### Biaxial strain in the (001) plane as a means of setting the density of states at the Fermi level of ZrCo2Si2 (I4/mmm)

The aim is to identify the biaxial strain in the (001) plane for which ZrCo2Si2 (I4/mmm) exhibits a density of states at the Fermi level of 0.625 states/eV per atom within 0.010 states/eV per atom. The calculations employ PBEsol as implemented in VASP. The set of settings at which runs were possible comprises -3, -1.5, 0, +1.5 and +3 % and no others.

The search starts at 0 % and returns 0.485 states/eV per atom.

This value is too low, and since a single run does not indicate the direction of change, a second run is made at +3 %. It gives 0.728 states/eV per atom.

From a linear estimate through the last two points, the target is expected near +1.7 %. We therefore run at +1.5 %, the closest available setting, and obtain 0.630 states/eV per atom.

This falls within the tolerance, and the search is accordingly concluded.